Using pressure to adjust the lattice parameter c of InCuI4 (C2/m)

The goal is a lattice parameter c of 6.9396 Å for InCuI4 (C2/m), with a tolerance of 0.0200 Å. We vary the pressure and calculate each case with LDA in CP2K. The available settings are limited to 0, 2, 4 and 8 GPa. Other settings cannot be computed.

A first calculation at 8 GPa gives 6.7096 Å. Here the result is too low. Since pressure usually shortens the lattice parameters, we can tell where to look rather than guess. The next run uses 4 GPa, and it yields 6.8560 Å. The last two runs define a straight line. It meets the target at about 1.7 GPa, so we take the nearest setting, 2 GPa. The result is 6.9445 Å. This is within the tolerance of the target, so the search ends after three runs.

All runs mentioned above are shown in the table below. Their order follows the order of the work.

```
pressure (GPa)   c (Å)
8               6.7096
4               6.8560
2               6.9445
```